Share of Al replaced by In as a control on the density of Al2HgTe4 (I-4)

Goal: a density of 6.292 g/cm³ for Al2HgTe4 (I-4), within 0.040 g/cm³, by choice of share of Al replaced by In. The runs are done with PBEsol in GPAW. Only the settings 0, 25, 50, 75 and 100 % are available for runs.

The search begins at 25 %, with a result of 5.916 g/cm³. This is too low, and one run does not show which way to go. A second run at 75 % gives 6.305 g/cm³. This meets the target of 6.292 g/cm³ within the tolerance, and the search stops. For exactly 6.292 g/cm³, interpolation between the runs gives a setting of about 73.3 %.